Problem: which of 11 crystals of space group P-6m2 has a mean nearest-neighbour distance of 2.440 Å, within 0.010 Å? The mean nearest-neighbour distance is calculated for one candidate at a time with rVV10 in the unnamed plane-wave code. The mean atomic mass of each candidate is already known and listed below.

```
candidate  mean atomic mass (u)
W3MoS8                       75
NbWS4                        67
WMoSb2Cl2                    99
ScPbPCl2                     71
MgCdS2                       50
WMo3Se8                      92
WMoTe2S2                    100
CdPbS2                       96
SnTeS                        93
CrReS4                       61
HgSnSe2                     119
```

For crystals of space group P-6m2, a higher mean atomic mass mostly goes with a larger mean nearest-neighbour distance, as earlier results show. We use this to choose.

To start, we take WMo3Se8, which gives 2.570 Å.

To bring the value down, W3MoS8 is calculated (mean atomic mass 75 u, lower): 2.439 Å.

Since this crystal meets the target, the search is complete after two runs.